Finding the biaxial strain in the (0001) plane that gives LiNbO2 (P6_3/mmc) a chosen in-plane stress

The task is to find the biaxial strain in the (0001) plane at which LiNbO2 (P6_3/mmc) has an in-plane stress of −9.211 GPa, within 0.900 GPa, using LDA in Quantum ESPRESSO. The choice is limited to -1.5, -0.75, +0.75 and +1.5 %, since runs are possible only there.

The first run, at −0.75 %, gives −4.451 GPa.

The value so far is too high. Since more stretching needs more tensile stress, the next setting is −1.5 %, which gives −9.157 GPa. The search therefore ends, since the result is within the tolerance.